For GaSe (R3m), the share of Se replaced by Te yielding a lattice parameter a of 7.02 Å to within 0.03 Å is sought. r2SCAN+D3(BJ) calculations with GPAW 26.7.0 are used for this purpose. Runs could be performed at 0, 25, 50, 75 and 100 % only.

A value of 6.51 Å results from the initial calculation at 0 %. The value from the first run at an extreme setting was found to be too low, which left settings on one side only. 50 % was taken next and gave 6.76 Å.

The last step went in the right direction but not far enough, so 75 % is tried next, giving 6.90 Å. The target is estimated at roughly 96 % by a straight line through the last two points. The calculation is performed at the nearest available setting, 100 %, giving 7.04 Å. The result falls within the tolerance, and the search was terminated at this point.